This entry searches 8 crystals that contain zinc for a band gap of 1.6 eV, within 0.1 eV. Each candidate is calculated in turn with HSE06@PBE in GPAW. PBE was used for the preceding structure relaxation. The mean atomic mass of each candidate is already known and listed below.

```
candidate           mean atomic mass (u)
Mg2Zn3CdO6 (Cm)                     37.8
ZnAl6SnN8 (Pm)                      28.6
ZnSe (P4_2/mnm)                     72.2
MgZn6CdO8 (Imm2)                    41.1
HfZn2SnO6 (Cm)                      52.4
MgZn2CdSe4 (P-42m)                  72.9
ZnCd3Se2S2 (Pmm2)                   78.1
Mg2Zn2SeS3 (Amm2)                   44.3
```

Within crystals that contain zinc, the band gap is mostly smaller where the mean atomic mass is higher. Earlier results show this trend. It guides which candidate comes next.

The first candidate is HfZn2SnO6. Its band gap comes out at 3.4 eV.

Too high. ZnCd3Se2S2 is chosen next for its higher mean atomic mass of 78.1 u. The result is 1.6 eV.

This crystal is the one sought. The search ends.